**How the strain along [0001] under uniaxial stress can bring AlGa2P3 (P3m1) to a wanted uniaxial stress**

At which strain along [0001] under uniaxial stress does the uniaxial stress of AlGa2P3 (P3m1) come to -3.343 GPa, within 0.300 GPa? This question is answered here with LDA calculations in GPAW. Only the settings -2, -1, +1 and +2 % were available for the runs.

The first run, at +2 %, gives 3.129 GPa. It is known that more stretching needs more tensile stress. As the current value was too high, this pointed towards -1 %, and that run returned -1.592 GPa. From a linear estimate based on the last two runs, the target should be reached at about -2.1 %. Running at the nearest available setting, -2 %, gives -3.189 GPa. That is within the tolerance, so this run concluded the search.